Finding the biaxial strain in the (111) plane that gives BaSnO3 (cubic perovskite) a chosen volume per atom

This search looks for the biaxial strain in the (111) plane that gives BaSnO3 (cubic perovskite) a volume per atom of 14.4 Å³, to within 0.1 Å³. Each run is a rigid-ion Morse calculation in LAMMPS. Runs can be made at -2, -1, 0, +1 and +2 % only.

At 0 %, the first result is 14.0 Å³.

The result so far was too low. Since stretching a crystal usually gives it more volume, the next run used +1 %. It gave 14.2 Å³.

By a linear estimate, the target lies at about +2.0 %. The run is made at +2 %, the nearest possible setting. It yields 14.4 Å³.

This is within the tolerance, and the search ended.